The question is at which isotropic strain the minimum direct gap of BAs (zinc blende) reaches 3.19 eV, within 0.01 eV. I approached it with PBEsol calculations in the unnamed code. Please keep in mind that only -3.18, -0.49, 0, +0.54 and +1.55 % can be computed. Intermediate settings are not accessible.

At 0 %, the calculation gives 3.25 eV. The value is above the target. Since one point does not indicate the direction, I tried -3.18 % next, which gave 3.38 eV. Drawing a straight line through the two most recent points puts the target near +1.47 %, so the next run is at +1.55 %, the closest setting available, and it yields 3.19 eV. That is close enough to the target of 3.19 eV, and the search concludes after three runs.